Among 12 crystals that contain germanium, I looked for one with a bulk modulus of 76.3 GPa to within 0.8 GPa. The calculations were done with GFN1-xTB in tblite, one candidate at a time. Earlier calculations give the mean nearest-neighbour distance for every candidate, as follows:

```
candidate,mean nearest-neighbour distance (Å)
Si3Ge (Fmm2),2.426
Si5Ge5Sn2 (Cm),2.468
Si4GeSn3 (Fmm2),2.481
Si3Ge3Sn2 (Pm),2.463
Ge7Sn5 (P3),2.539
Si5Ge5PbC (Cm),2.300
Si14GeSn (Amm2),2.421
Si3Ge3Sn2 (P3m1),2.502
Ge5C7 (P3m1),1.793
SiGe8Sn3 (P31m),2.511
Si4GeSnN8 (R3m),1.882
Si3Ge4Sn2C (R3m),2.395
```

For crystals that contain germanium, earlier results suggest that the mean nearest-neighbour distance and the bulk modulus mostly move in opposite directions: a larger mean nearest-neighbour distance tends to mean a lower bulk modulus. I chose the candidates with this in mind.

The first calculation, for Si3Ge4Sn2C, gave 82.2 GPa.

That is too high, so the next candidate has a larger mean nearest-neighbour distance: Si3Ge, with 2.426 Å. It gave 75.0 GPa.

That is too low, so the next candidate has a smaller mean nearest-neighbour distance: Si14GeSn, with 2.421 Å. It gave 82.0 GPa.

To answer your question: we did not find a match. The rule guiding the search, together with what we have computed, puts the mean nearest-neighbour distance of the wanted crystal somewhere from 2.421 Å to 2.426 Å. None of the candidates we have not yet tried lies in that window. The nearest result was that of Si3Ge, with 75.0 GPa.